### Matching a target band gap within a set of crystals of space group P3m1 that contain selenium

Goal: a band gap of 0.84 eV, within 0.08 eV. Candidates: 13 crystals of space group P3m1 that contain selenium. Method: r2SCAN in GPAW, one candidate per run. These calculations start from structures relaxed with PBEsol. The mean atomic mass is already known for each candidate. The table lists it.

| candidate | mean atomic mass (u) |
|---|---|
| GeSn2Te2Se | 107.4 |
| Cu6TeSe3S2 | 67.5 |
| Zn5HgTe4Se2 | 99.7 |
| CuSbSe2 | 85.8 |
| ZnCd2Se3 | 87.9 |
| Zn2TeSe | 84.3 |
| Hg4TeSe2S | 140.0 |
| Cd2HgTe2Se | 126.6 |
| Cd2TeSe | 107.8 |
| MgCd2SeS2 | 65.4 |
| Mg6TeSe3S2 | 47.9 |
| Hg2TeSe | 151.9 |
| Zn3SeS2 | 56.5 |

For crystals of space group P3m1 that contain selenium, a higher mean atomic mass mostly means a smaller band gap. We use this to choose the next candidate.

The search begins with Mg6TeSe3S2, which gives 2.05 eV.

Too high. We move to a higher mean atomic mass and pick ZnCd2Se3, whose mean atomic mass is 87.9 u. This gives 1.18 eV.

From a straight line through the two most recent points, a mean atomic mass of about 103.5 u is expected to meet the target. Among those left, Zn5HgTe4Se2 (99.7 u) is nearest, and its result is 0.83 eV.

Result: Zn5HgTe4Se2, with 0.83 eV. That meets the target. Runs used: three runs.